Finding the pressure at which MnFeNi3Pd3 (Pmmm) reaches a target mean nearest-neighbour distance

The question: at which pressure does the mean nearest-neighbour distance of MnFeNi3Pd3 (Pmmm) reach 2.528 Å, within 0.001 Å? We answer it with PBEsol calculations in the unnamed code. Runs are possible only at 0, 1.5, 3 and 4.5 GPa.

First run: 0 GPa. Result: 2.544 Å. The current result is too high. We know that pressure usually brings the atoms closer together. So we move to 1.5 GPa. The result there is 2.539 Å. A straight line through the last two runs reaches the target at about 4.8 GPa. The nearest available setting is 4.5 GPa. It gives 2.528 Å. That is close enough to 2.528 Å. We stop here.